ScPt3 (Cu3Au type): finding the strain along [001] under uniaxial stress that gives a chosen Fermi velocity

The question here is at which strain along [001] under uniaxial stress the Fermi velocity of ScPt3 (Cu3Au type) reaches 3.824 ×10⁵ m/s, within 0.006 ×10⁵ m/s. We answer it with PBE calculations in SIESTA 5.4.2. Structural relaxation had been done separately, with PBEsol, prior to the calculations reported here. Only the settings 0, +1.5, +3 and +4.5 % were available for the runs.

The initial setting is 0 %, and it gives 3.947 ×10⁵ m/s. With the first run at the extreme setting and its value too high, there is no room to move outward. The search proceeds with +1.5 % and obtains 3.903 ×10⁵ m/s. Based on a linear estimate through the last two runs, the target should lie at about +4.2 %. At +4.5 %, the nearest available setting, the result is 3.823 ×10⁵ m/s. This lies within the tolerance, which completes the search.